# Pressure as a control on the band gap of H4C8N (P-1)

For H4C8N (P-1), we search for the pressure that yields a band gap of 2.058 eV within 0.010 eV, running SCC-DFTB+LJ calculations in DFTB+ 25.1. Before these calculations, the crystal structures had been relaxed with HSE06+D3. Only the settings 0, 1, 2, 3 and 4 GPa enter the calculations, so the answer must come from among them.

The search starts at 0 GPa, where the result is 2.084 eV. With the first run at the edge of the range and its value too high, every remaining candidate lies on one side. The search turns to 1 GPa and obtains 2.028 eV. The target of 2.058 eV falls between the results for 0 GPa and 1 GPa, and no setting lies between these two. Neither result is within the tolerance. The best available choice is 0 GPa, with 2.084 eV, while a straight line between the two results reaches the target at about 0.5 GPa.